# Identifying a crystal with the target effective hole mass among crystals of space group Pm that contain phosphorus

Among 11 crystals of space group Pm that contain phosphorus, we look for one with an effective hole mass of 0.265 mₑ within 0.030 mₑ, calculating candidates one at a time with PBEsol in the unnamed code. Values of band gap for all candidates, taken from earlier calculations, are as follows.

| candidate | band gap (eV) |
|---|---|
| Ga10SbAs2P7 | 0.53 |
| BiSbP2O8 | 3.68 |
| Al3Ga2InP6 | 1.35 |
| TaNbP2O10 | 1.89 |
| AlInAsP | 1.03 |
| Al4Ga4As5P3 | 1.02 |
| AlGa5As3P3 | 1.13 |
| Al4As3P | 1.56 |
| AlIn5As3P3 | 0.41 |
| Al4Ga2Sb3AsP2 | 0.32 |
| Al2AsP | 1.19 |

The choice uses the trend found earlier for crystals of space group Pm that contain phosphorus: a larger band gap mostly comes with a larger effective hole mass. First, Al4As3P is calculated, giving 0.312 mₑ. Too high. The next candidate has a smaller band gap: Al3Ga2InP6, at 1.35 eV, gives 0.297 mₑ. From the last two results, a straight line suggests a band gap of about 0.90 eV. Al4Ga4As5P3, with 1.02 eV, is nearest among the rest and gives 0.231 mₑ. Linearly, the last two results point to a band gap of about 1.19 eV. Among the remaining candidates, Al2AsP (1.19 eV) is closest. It gives 0.286 mₑ. This crystal matches the target of 0.265 mₑ within tolerance and is the one sought, found after four runs.